To settle which biaxial strain in the (001) plane yields a mean nearest-neighbour distance of 1.900 Å for MgTiO3 (C2/m), within 0.001 Å, a series of PBEsol calculations was run in VASP. Runs are available at 0, +1, +2 and +3 % and at no other settings.

To begin with, a run at 0 % gives 1.896 Å. It is known that stretching a crystal usually moves its atoms apart. Since the value found so far is too low, the search shifts accordingly to +1 %, where the result is 1.900 Å. This result is close enough to the target of 1.900 Å, and the search stops.